For MgSnO2 (Pm), the question is which pressure brings the minimum direct gap to 2.547 eV, within 0.030 eV. Runs with HSE06@PBE in GPAW settle it. A word on the structures: they were relaxed with PBE+D3(BJ) before the calculations reported here. For this question the available settings are 0, 2.5, 5 and 7.5 GPa, and the answer must be drawn from among them.

The first run, at 5 GPa, gives 2.071 eV. Since the value is too low and a single run gives no direction, a further run follows at 7.5 GPa. It gives 1.914 eV.

The step was in the wrong direction. A run on the other side, at 2.5 GPa, gives 2.265 eV. A straight line through the last two runs reaches the target at about -1.5 GPa. The nearest setting available is 0 GPa, which gives 2.533 eV. With this result inside the tolerance, the search is complete. It took four runs.

For reference, the runs are gathered below in the sequence in which they were performed.

| pressure (GPa) | minimum direct gap (eV) |
|---|---|
| 5 | 2.071 |
| 7.5 | 1.914 |
| 2.5 | 2.265 |
| 0 | 2.533 |